Calculations with MACE-MPA-0 in MACE, made for one candidate at a time, are to find which of 12 crystals that contain magnesium has a maximum zone-centre phonon frequency without LO shift of 185.57 cm⁻¹, within 30.00 cm⁻¹.

Earlier calculations give the volume per atom of each candidate, as listed below.

| candidate | structure | volume per atom (Å³) |
|---|---|---|
| MgMoO4 | I4_1/amd | 13.092 |
| MgZn3Se4 | Pm | 24.634 |
| MgAgBO3 | P6_3/mmc | 10.913 |
| Mg4ZnS5 | C2/m | 17.503 |
| MgGe2B2 | Pnnm | 14.829 |
| MgCdSn2Se4 | Cmmm | 25.214 |
| CaMg5GeSnO2 | Amm2 | 17.036 |
| Mg2InPd | F-43m | 18.561 |
| Mg6Te5Se | Cmmm | 25.875 |
| Mg2Ge2Sb3P | C2 | 29.034 |
| MgZn2Te2Se | Cm | 29.162 |
| MgHgTe2 | P3m1 | 35.815 |

Since earlier results for crystals that contain magnesium mostly pair a larger volume per atom with a lower maximum zone-centre phonon frequency without LO shift, the candidates are chosen accordingly.

The first candidate is MgGe2B2, whose maximum zone-centre phonon frequency without LO shift comes out as 603.76 cm⁻¹. The value exceeds the target, so the search moves to a larger volume per atom, taking MgZn3Se4 (24.634 Å³). Its result is 274.17 cm⁻¹. The last two results, joined by a straight line, point to a volume per atom of about 27.270 Å³. The next candidate is Mg6Te5Se, whose volume per atom of 25.875 Å³ comes closest, and it gives 178.60 cm⁻¹. The value matches 185.57 cm⁻¹ within the tolerance, so this is the crystal sought.